Which of 15 crystals that contain bromine has a density of 2.5 g/cm³, within a tolerance of 0.1 g/cm³? To answer this, the density of individual candidates is calculated in turn with revPBE+D3(BJ) in CP2K 2026.2. The table below gives the mean atomic mass of the candidates, known before the search begins.

```
candidate,mean atomic mass (u)
Cs2Li2BrCl3 (P-4m2),58.24
RbBr (CsCl type),82.69
CsLiBrCl (P4/nmm),63.80
Rb2InAgBr6 (Fm-3m),87.30
Na4BrCl3 (Pm-3m),34.78
Cs2LiInBr6 (P4/mmm),86.70
LiBr (rock salt),43.42
Rb2InAgBrCl5 (I4mm),65.08
Rb2SnPbBr6 (P4/mmm),97.63
Rb2GeSnIBr5 (Pmmm),88.87
KPbBr3 (cubic perovskite),97.20
CsPbI2Br (P4/mmm),134.76
Ag2BrCl (R-3m),82.77
SrHgPBr (Pmm2),99.77
Cs2LiSbBr6 (P4/mmm),87.39
```

The choice of candidates draws on earlier results for crystals that contain bromine, which indicate that a higher mean atomic mass mostly goes together with a higher density. For Cs2Li2BrCl3, the first crystal considered, the density comes out as 3.2 g/cm³. Since the result exceeds the target, the next candidate is chosen with a lower mean atomic mass. This is LiBr, with a mean atomic mass of 43.42 u, and its calculation yields 3.8 g/cm³. The result for LiBr moved away from the target, contrary to the rule of thumb, which shows that the mean atomic mass is not the only factor. Since the result exceeds the target, the next candidate is chosen with a lower mean atomic mass. This is Na4BrCl3, with a mean atomic mass of 34.78 u, and its calculation yields 2.5 g/cm³. With this result, the crystal sought has been found, the target of 2.5 g/cm³ having been met after three runs.